## Share of Nb replaced by Hf as a control parameter for the mean nearest-neighbour distance of Nb2C (CdI2 type)

For Nb2C (CdI2 type), the share of Nb replaced by Hf is sought at which the mean nearest-neighbour distance comes to 2.1964 Å, with a tolerance of 0.0040 Å. The runs are HSE06 calculations performed in the unnamed plane-wave code. Calculations can be carried out only at 0, 33.3, 50, 83.3 and 100 %.

Starting at 0 %, the calculation returns 2.1834 Å. The search began at an extreme of the available settings. The value obtained there was too low, which leaves only settings on one side. Of these, 50 % is taken next and gives 2.1979 Å. The result is within the tolerance, so the search is complete after two runs.